The task is to find, among 11 crystals of 5 elements, one with an effective electron mass of 0.61 mₑ within 0.03 mₑ. Candidates are calculated one by one with PBE in GPAW. The table gives the band gap of the candidates, known from earlier calculations.

| candidate | structure | band gap (eV) |
|---|---|---|
| Ba2SrZrTi2O9 | Cmmm | 2.1 |
| LaTiAlSnO6 | F-43m | 2.0 |
| BaNbCrPbO6 | F-43m | 0.9 |
| Ca3Zn6BiAs3P2 | P31m | 0.3 |
| BaCaZrTiO6 | F-43m | 2.4 |
| Mg2Zn2TeSeS2 | P1 | 1.5 |
| RbSrLaTeO6 | F-43m | 3.1 |
| SiGe3C2S2O2 | P1 | 1.8 |
| BaCNClO | P2_1/m | 5.4 |
| Al3In3SbAs2P3 | P31m | 0.3 |
| Al2GaIn2As4P | Cm | 0.5 |

Earlier results for crystals of 5 elements show that those with a larger band gap mostly have a larger effective electron mass. This guides the choice among the candidates.

First comes Ba2SrZrTi2O9. Its effective electron mass is 0.65 mₑ. To lower the result, a crystal with a smaller band gap is taken: LaTiAlSnO6 (2.0 eV). Its result is 1.49 mₑ. For LaTiAlSnO6, the result moved the wrong way. The band gap is therefore not the only guide. To lower the result, a crystal with a smaller band gap is taken: Ca3Zn6BiAs3P2 (0.3 eV). Its result is 0.14 mₑ. A linear estimate from the last two results points to a band gap of about 0.9 eV. The closest remaining candidate is BaNbCrPbO6, at 0.9 eV, which gives 0.62 mₑ. The result lies within the tolerance, so this crystal is the one sought. The search took four runs.